I want the pressure that brings the lattice parameter c of WMo6C7 (P-6m2) to 19.7242 Å, within 0.0040 Å, and I find it through PBE calculations in SIESTA. Only the following settings can be used for a run: 0, 2, 4 and 6 GPa.

The run at 0 GPa comes first and gives 19.8092 Å.

At this point the result was too high. It is known that pressure usually shortens the lattice parameters, so the next run used 4 GPa and gave 19.7513 Å.

Drawing a straight line through the last two points, I expect the target at about 5.9 GPa. The run at 6 GPa, the nearest setting, gives 19.7235 Å.

That is within the tolerance, so the search stops here.